Finding a crystal with a wanted mean nearest-neighbour distance among crystals of space group I-42d

Using PET-OMat-S in UPET, we calculate the mean nearest-neighbour distance of 13 crystals of space group I-42d one at a time until we find one at 2.4138 Å, within 0.0400 Å.

For each candidate we already know the mean atomic mass, as shown below.

```
candidate	mean atomic mass (u)
CdGeP2	61.75
LiPN2	16.48
ZnCdTe2	108.25
MgHfN2	57.70
GeS2	45.58
ScCuSe2	66.61
ZnSnAs2	83.48
TiSi2N4	22.87
KGaTe2	91.01
Tl2GeTe	152.25
SiS2	30.74
SnS2	60.94
AlAuTe2	119.79
```

For crystals of space group I-42d, previous results suggest that the mean atomic mass and the mean nearest-neighbour distance tend to rise together: a higher mean atomic mass mostly means a larger mean nearest-neighbour distance. The search makes use of this. We started with GeS2, which gives 2.2500 Å. The result is below the target, which points to a crystal with a higher mean atomic mass. Next is CdGeP2 (61.75 u), giving 2.4178 Å. With this value inside the tolerance, the search is complete and this crystal is the answer.